The aim here is to find the biaxial strain in the (110) plane that gives TiCo2Ir (P4/mmm) a Fermi velocity of 2.98 ×10⁵ m/s, within 0.01 ×10⁵ m/s. I ran the calculations with PBEsol in CP2K 2026.2. The available settings are -1, -0.5, 0, +0.5 and +1 %. No runs are possible between or beyond these values.

At 0 %, the first run gave 3.10 ×10⁵ m/s.

The result lies above the target, but one run says nothing about the direction, so I added a run at +0.5 %. That gave 3.04 ×10⁵ m/s.

A straight line through the last two runs reaches the target at about +1.00 %. The nearest setting available is +1 %, and it gave 2.98 ×10⁵ m/s.

Since this lies within the tolerance, no further runs were needed. The search took three runs in total.